The aim is to find, among 8 crystals of space group Cm that contain phosphorus, one with a band gap of 0.52 eV to within 0.07 eV. I compute the band gap for one candidate at a time using LAK in VASP 6.6.1. Earlier calculations give the volume per atom for each candidate, as summarised below.

| candidate | volume per atom (Å³) |
|---|---|
| In4As3P | 29.138 |
| Ga4As3P | 23.170 |
| AlGaIn4P6 | 24.641 |
| In2AsP | 28.323 |
| KPH2SO3 | 14.059 |
| Al4As3P | 22.820 |
| InP2N3 | 14.665 |
| In4SbAs2P | 30.948 |

In earlier results for crystals of space group Cm that contain phosphorus, candidates with a larger volume per atom mostly showed a smaller band gap. I choose the next candidate accordingly.

For the first candidate, In2AsP, the calculation gives 0.78 eV.

With the result above the target, I move to In4As3P, whose volume per atom of 29.138 Å³ is larger. The calculation gives 0.50 eV.

This crystal is the one sought, as its value is close enough to 0.52 eV to meet the tolerance.